At which biaxial strain in the (0001) plane does the minimum direct gap of AlBiO3 (R3m) come to 3.04 eV, within 0.01 eV? To answer this, PBE+D3(BJ) calculations are run in Quantum ESPRESSO at several settings. Runs are available only at the following settings: -1.5, 0, +1.5 and +3 %.

The starting point is 0 %, and the result there is 2.95 eV.
This is below the target, and a single run does not show which way to move, so a second run is made at +1.5 %. It gives 3.00 eV.
A straight line through the last two runs reaches the target at about +2.7 %. The nearest available setting is +3 %, which gives 3.04 eV.
The search is complete after three runs, because this value is within the tolerance.